The task is to find the share of Si replaced by In at which LaSi (Pnma) has a lattice parameter c of 5.969 Å, within 0.005 Å. I use LDA calculations in VASP 6.6.1 for it. I can run the calculations at 0, 6.25, 12.5 and 25 % and at no other settings.

Starting at 25 %, I get a value of 6.052 Å. The first run was made at an extreme of the available settings, and the value obtained was too high. Only the settings on one side therefore remain, and 12.5 % is taken next. It gives 5.992 Å. A straight line through the last two results points to about 7.7 %. I run 6.25 %, the closest setting available, and it gives 5.972 Å. That result is close enough to 5.969 Å, and the search ends after three runs.

The table below lists all the runs I describe above, in the order I ran them.

| share replaced (%) | c (Å) |
|---|---|
| 25 | 6.052 |
| 12.5 | 5.992 |
| 6.25 | 5.972 |